Finding the biaxial strain in the (001) plane that gives VO2 (rutile) the wanted density

To find the biaxial strain in the (001) plane for which the density of VO2 (rutile) equals 4.54 g/cm³ within 0.01 g/cm³, we run a series of PBE calculations in Quantum ESPRESSO 7.5. We can run calculations at -2.4, -1.2, 0, +1.2 and +2.4 %, and at no other settings.

We start at 0 %, which gives 4.61 g/cm³.

It is well established that stretching a crystal usually lowers its density. With the current value too high, the sensible next choice is +1.2 %, and it yields 4.54 g/cm³. This meets the tolerance, and the search ends here, having taken two runs in total.